The volume per atom of TaNbSi2 (Pmm2) should come to 15.962 Å³, within 0.020 Å³. The strain along [001] under uniaxial stress that achieves this is sought with PBE in VASP. The available settings are -3, -2, -1 and 0 %, and nothing in between can be run.

Starting at -1 % yields 16.001 Å³.

The value so far is too high. Since stretching a crystal usually gives it more volume, the next setting is -2 %. It gives 15.924 Å³. Between -2 % and -1 %, two neighbouring settings, the result passes 15.962 Å³. Neither is close enough. -2 % is nearest, with 15.924 Å³. By a straight line, the target would be reached at about -1.5 %.